The aim is to find the number of layers that brings the electron affinity of GeS (Pnma) to 3.722 eV, with a tolerance of 0.009 eV. Runs were done with LDA in GPAW. Geometries were taken from a previous relaxation with rev-vdW-DF2. Only a fixed set of settings can be used for the runs, namely 1, 2, 3 and 4 layers.

The first run, at 1 layer, gives 3.653 eV.

3 layers was taken next, giving 3.795 eV. This follows because the first run, made at an extreme setting, was too low, so only settings on one side were left.

The target lies between the results at 1 layer and 3 layers, so 2 layers is tried next. It gives 3.719 eV.

This falls within the tolerance, so the search is complete after three runs.